At which biaxial strain in the (0001) plane does the in-plane stress of CoO (R-3m) come to -2.34 GPa, within 0.20 GPa? This question is addressed by PBEsol calculations performed with GPAW. Runs are available exclusively at -1, -0.5, +0.5 and +1 %, and no intermediate settings were examined.

The first calculation, at +1 %, gives 2.18 GPa. The present value is too high. Because more stretching needs more tensile stress, the appropriate next setting is +0.5 %, and this yields 1.12 GPa.

A straight line through the last two runs reaches the target at approximately -1.13 %. The nearest available setting, -1 %, gives -2.46 GPa. Agreement with -2.34 GPa is thus achieved within the tolerance, concluding the search after three runs.